The aim was to find, among 9 crystals that contain antimony, one whose shear modulus is 44.5 GPa to within 1.0 GPa, calculating candidates one after another with SevenNet-l3i5 in SevenNet.

From earlier calculations, the candidates have the following values of volume per atom.

```
candidate        structure  volume per atom (Å³)
Al4InSb5                Cm                 31.40
Bi3Sb5                  Cm                 34.07
Y4SbAsS3             P-6m2                 26.72
Ba6Na2BiSbO12          R-3                 17.65
PbSbAsO6              P312                 14.27
SbNO            I2_12_12_1                 20.46
GaHgSbTe               R3m                 33.18
BaNa4SrCd2Sb4           Pm                 30.96
Al3GaIn2Sb3As3          Cm                 28.48
```

Among crystals that contain antimony, a larger volume per atom has mostly gone with a lower shear modulus in earlier results, and this guides which candidate to try.

The first candidate is Al3GaIn2Sb3As3, whose shear modulus comes out as 20.7 GPa. As this falls short of the target, we moved to PbSbAsO6, a crystal with a smaller volume per atom (14.27 Å³), which gives 44.9 GPa. The result falls within the tolerance, so this is the crystal the search was looking for.